Our task concerns Ga3AlN4 (Pm). We look for the biaxial strain in the (001) plane at which its band gap is 2.873 eV, within 0.007 eV. The calculations use r2SCAN and run in VASP. The structures used here were not relaxed with the same method. They were relaxed beforehand with PBEsol. Keep in mind that only a few settings are available. They are -2.25, -1.5, -0.75 and 0 %.

Our starting point is −0.75 %. There the calculation gives 2.927 eV. The target is lower than this. With only one run, the direction is unknown. So we also calculate at −1.5 %, which yields 2.975 eV. A straight line through the two latest points crosses the target at roughly +0.09 %. So we go to 0 %, the nearest setting. This gives 2.872 eV. This result is within the tolerance. No more runs are needed.